Here, 13 films that contain strontium are candidates for an ionisation energy of 10.34 eV, with a tolerance of 0.30 eV. Their ionisation energies are calculated singly with PBE0@PBE, run in GPAW, until one fits. The crystal structures used here had previously been relaxed with PBE.

Previous calculations have established the band gap of all the candidates, which are summarised in the table below.

| candidate | crystal structure | film | band gap (eV) |
|---|---|---|---|
| SrCa2Cl2F4(110) | – | 10 Å, Cl at the surface | 7.58 |
| SrCaH4(100) | Pmn2_1 | 3.7 Å | 5.31 |
| Sr2NF(11-20) | R-3m | 3.8 Å | 1.98 |
| BaSrS2(001) | – | 12 Å, Ba at the surface | 3.92 |
| SrMgF4(010) | Cmc2_1 | 22.1 Å | 9.24 |
| Sr3Hg2PbCl12(11-20) | – | 8 Å, Hg at the surface | 4.27 |
| SrCaTeS(11-20) | R3m | 8.8 Å | 3.49 |
| NaSrP(10-10) | P-62m | 20.0 Å | 1.87 |
| SrZnPF(100) | P4/nmm | 8.1 Å | 2.73 |
| SrPbCl4(11-20) | R-3m | 7.5 Å | 5.52 |
| SrI2(001) | Pnma | 17.0 Å | 4.62 |
| SrMg2N2(11-20) | P-3m1 | 7.3 Å | 2.30 |
| Sr2ClF3(11-20) | R3m | 8.3 Å | 7.14 |

Previous results for films that contain strontium reveal that the band gap and the ionisation energy tend to rise together, those with a larger band gap mostly having a higher ionisation energy. This helps to narrow the search. Calculated first, SrCaH4(100) has an ionisation energy of 6.18 eV. The result falls short of the target, and the search turns to a larger band gap. The choice is SrCa2Cl2F4(110), at 7.58 eV, which yields 9.96 eV. The last result lies below the target, which points to a crystal with a larger band gap. SrMgF4(010), at 9.24 eV, produces 10.16 eV. That matches the target of 10.34 eV, so this crystal is the one being looked for.